### Finding the biaxial strain in the (0001) plane that gives Al3Ga2BN6 (P31m) the wanted density

The question for Al3Ga2BN6 (P31m) is at which biaxial strain in the (0001) plane its density reaches 4.298 g/cm³, within 0.010 g/cm³. I am answering it with PET-OMAD-S calculations in UPET 0.3.1. Runs are possible only at -2, -1, 0, +1 and +2 %, so the answer has to come from these settings.

I started at 0 %, which gives 4.429 g/cm³. The value so far was too high. Since stretching a crystal usually lowers its density, I moved to +1 %, on the side this points to, and obtained 4.364 g/cm³. On a linear estimate through the last two runs, the target lies at about +2.0 %. I used +2 %, the nearest available, and obtained 4.301 g/cm³. This result lies within the tolerance, and I ended the search at this point.